At which biaxial strain in the (001) plane does the mean nearest-neighbour distance of BaTiO3 (cubic perovskite) come to 2.162 Å, within 0.001 Å? Calculations with PET-MAD-S 1.6 in UPET 0.3.1 give the answer. Calculations are available only at the following settings: -1.5, -0.75, 0, +0.75 and +1.5 %.

Starting at -0.75 %, we obtain 2.151 Å.

We know that stretching a crystal usually moves its atoms apart. With the value too low, the next run uses 0 % and gives 2.162 Å. This is within the tolerance, so the search stops here.